At which biaxial strain in the (11-20) plane does the mean nearest-neighbour distance of Ti5Al2C3 (R-3m) reach 2.269 Å, within 0.002 Å? We answer this with r2SCAN calculations in the unnamed code. For this question, the workflow performs runs at -2, -1, 0, +1 and +2 % and at no intermediate setting.

Starting at +1 %, the calculation gives 2.263 Å. The current result is too low, and stretching a crystal usually moves its atoms apart. The next run therefore uses +2 % and yields 2.270 Å. With the result inside the tolerance around the target of 2.269 Å, the search finishes after two runs. To reach exactly 2.269 Å, interpolation between the runs suggests a setting of about +1.86 %.